Which of these 10 films that contain iron has a net spin moment per atom of 2.209 μB, within 0.090 μB? To find out, we calculate the net spin moment per atom candidate by candidate, with LDA in VASP. The crystal structures used here had been relaxed beforehand with PBEsol.

For reference, we list the density of states near the Fermi level of each candidate. These values come from earlier calculations.

| candidate | crystal structure | film | DOS within 0.2 eV of the Fermi level (states/eV per atom) |
|---|---|---|---|
| AlFe4Si2(001) | – | 10 Å, Si at the surface | 0.627 |
| Mn2FeSn(100) | Ama2 | 4.2 Å | 1.299 |
| FeGe(10-10) | P6/mmm | 15.6 Å | 1.010 |
| FeB4(010) | Pnnm | 13.2 Å | 0.240 |
| Mn2FeNi(110) | P4mm | 3.5 Å | 1.382 |
| FePt(110) | P4/mmm | 9.5 Å | 0.954 |
| FeNi3Si4(001) | – | 9 Å, Fe at the surface | 0.545 |
| Fe2O3(0001) | R-3c | 6.6 Å | 0.999 |
| Fe2Co(010) | – | 8 Å, Fe at the surface | 1.130 |
| AlIn2Fe4(001) | – | 10 Å, In at the surface | 0.946 |

Earlier results for films that contain iron show that those with a higher density of states near the Fermi level mostly have a larger net spin moment per atom. We use this to guide the choice of candidates. We begin with FeB4(010), which gives 0.018 μB. This is too low, so we turn to a crystal with a higher density of states near the Fermi level: Fe2Co(010), whose density of states near the Fermi level is 1.130 states/eV per atom. It gives 2.238 μB. This is close enough to the target, so we have found the crystal in question.